Among 12 crystals with the cubic perovskite structure, we look for a lattice parameter a of 5.264 Å, within 0.070 Å. Calculations with r2SCAN in VASP 6.6.1 handle one candidate at a time. Each candidate comes with a known mean atomic mass:

| candidate | mean atomic mass (u) |
|---|---|
| BaFeO3 | 48 |
| KNbO3 | 36 |
| TlHgBr3 | 129 |
| KMgF3 | 24 |
| LiNbO3 | 30 |
| ZrAlPd3 | 87 |
| CsPbCl3 | 89 |
| CrPTe3 | 93 |
| SrVO3 | 37 |
| KZnF3 | 32 |
| SrFeO3 | 38 |
| NaSnH3 | 29 |

Among crystals with the cubic perovskite structure, a higher mean atomic mass usually goes with a larger lattice parameter a. The search uses this as a guide.

Starting with BaFeO3, we get 3.955 Å. The result falls short. We turn to a crystal with a higher mean atomic mass: TlHgBr3, at 129 u. Its result is 5.532 Å. This is above the target. A candidate with a lower mean atomic mass should help, and CrPTe3 has one, at 93 u. Its result is 5.268 Å. That result is close enough to the target of 5.264 Å. The search ends with this crystal.